The question is which of 12 crystals of space group P2_1/c has a minimum direct gap of 2.008 eV, within 0.100 eV. The minimum direct gap is calculated one candidate at a time with PBEsol in Quantum ESPRESSO.

Each candidate's mean atomic mass is already known. The table below shows these values.

| candidate | mean atomic mass (u) |
|---|---|
| KAuCl4 | 62.98 |
| MgSc2ZrO6 | 30.14 |
| RbTlBr4 | 101.58 |
| NaAuCl4 | 60.29 |
| CaMgO4 | 21.40 |
| NaCO2 | 16.75 |
| NaLa2TaO6 | 57.78 |
| TiSiO4 | 23.32 |
| TaIrO4 | 72.86 |
| RbAuCl4 | 70.71 |
| RbInBr4 | 86.65 |
| CaSc2ZrO6 | 31.72 |

Earlier results for crystals of space group P2_1/c show that those with a higher mean atomic mass mostly have a smaller minimum direct gap. This trend guides the choice of candidates. The search begins with CaMgO4, which gives a minimum direct gap of 3.553 eV. This is too high. A crystal with a higher mean atomic mass is next: NaLa2TaO6, with 57.78 u. It gives 4.151 eV. NaLa2TaO6 does not follow the rule of thumb. Its result lies further from the target, so other factors besides mean atomic mass matter. Since the result is too high, the next candidate should have a higher mean atomic mass. We take RbTlBr4 (101.58 u) and get 1.105 eV. From a linear estimate through the last two points, the target lies at a mean atomic mass of about 88.60 u. RbInBr4, at 86.65 u, comes closest and returns 1.956 eV. The tolerance is met by this crystal. The search took four runs in total.